## The maximum zone-centre phonon frequency without LO shift of crystals of the Cu3Au type and the search for a target value

Here 12 crystals of the Cu3Au type are screened for a maximum zone-centre phonon frequency without LO shift of 172.8 cm⁻¹, within 4.0 cm⁻¹. The maximum zone-centre phonon frequency without LO shift of each candidate is computed separately with r2SCAN in GPAW. The table below lists the mean nearest-neighbour distance for each candidate. The values come from earlier calculations.

<table>
<tr><th>candidate</th><th>mean nearest-neighbour distance (Å)</th></tr>
<tr><td>TiPt3</td><td>2.78</td></tr>
<tr><td>LaIn3</td><td>3.37</td></tr>
<tr><td>LiHg3</td><td>3.15</td></tr>
<tr><td>Ti3Cu</td><td>2.80</td></tr>
<tr><td>InIr3</td><td>2.80</td></tr>
<tr><td>MgIn3</td><td>3.24</td></tr>
<tr><td>GaIr3</td><td>2.72</td></tr>
<tr><td>AlIr3</td><td>2.71</td></tr>
<tr><td>Al3Rh</td><td>2.72</td></tr>
<tr><td>Cu3Pt</td><td>2.61</td></tr>
<tr><td>NaGe3</td><td>3.00</td></tr>
<tr><td>ZrGa3</td><td>2.89</td></tr>
</table>

Among crystals of the Cu3Au type, a larger mean nearest-neighbour distance mostly goes with a lower maximum zone-centre phonon frequency without LO shift, as earlier results show. The search uses this to choose the next candidate.

LaIn3 is calculated first. The result is 144.2 cm⁻¹. Since the result is too low, MgIn3 is chosen next for its smaller mean nearest-neighbour distance of 3.24 Å. It yields 165.9 cm⁻¹. Line through the last two results: mean nearest-neighbour distance ≈ 3.20 Å. Nearest candidate left is LiHg3 at 3.15 Å. It gives 170.8 cm⁻¹. This value is within the tolerance. The search thus ends after three runs with this crystal.